Selecting from crystals that contain rubidium by target longitudinal speed of sound

Among 11 crystals that contain rubidium, the task is to find a crystal whose longitudinal speed of sound is 2.52 km/s to within 0.05 km/s. The longitudinal speed of sound is calculated with PET-OMAD-S, in UPET, candidate by candidate. For each candidate, the mean nearest-neighbour distance from earlier calculations is as follows.

| candidate | structure | mean nearest-neighbour distance (Å) |
|---|---|---|
| Rb4I3F | Pm-3m | 3.537 |
| CsRbCd8As6 | P2/m | 2.783 |
| RbAuTe | P6_3/mmc | 3.059 |
| RbLaO2 | R-3m | 2.594 |
| Rb3KCl4 | Pm-3m | 3.240 |
| Rb4IBr3 | Pm-3m | 3.488 |
| RbInSe2 | R-3m | 2.935 |
| RbBiS2 | R-3m | 2.949 |
| RbO | Immm | 2.146 |
| CsRb3H4 | Pm-3m | 3.017 |
| Cs3RbH4 | Pm-3m | 3.088 |

Earlier results for crystals that contain rubidium show that those with a larger mean nearest-neighbour distance mostly have a lower longitudinal speed of sound, which guides the choice.

First comes Rb3KCl4. Its longitudinal speed of sound is 3.26 km/s. Above target. Next is Rb4I3F, whose mean nearest-neighbour distance is larger, at 3.537 Å. It returns 2.44 km/s. The straight line through the two latest results meets the target at a mean nearest-neighbour distance near 3.508 Å. The next candidate, Rb4IBr3 (3.488 Å), returns 2.51 km/s. This crystal is the one sought, and the search ends.